This search looked for a density of 7.91 g/cm³, within 0.20 g/cm³, among 8 crystals of two elements. The density was computed candidate by candidate with PBE in the unnamed plane-wave code.

The mean atomic mass of each candidate was already known and is listed below.

```
candidate	structure	mean atomic mass (u)
Ge2Sb	F-43m	89.0
Sc3H	Cmmm	34.0
NaP2	P4_2/nmc	28.3
HfGe2	fluorite	107.9
AlAs2	P4/nmm	58.9
BF	CsCl type	14.9
MoTe2	cubic Laves	117.0
Ga2Se	R-3m	72.8
```

Earlier results for crystals of two elements showed that those with a higher mean atomic mass mostly had a higher density. This trend guided the choice of candidates.

Candidate 1, BF, gave a density of 2.26 g/cm³. The result lay below the target. The next candidate, HfGe2, had a higher mean atomic mass (107.9 u) and gave 8.01 g/cm³. The match was found here, after two runs.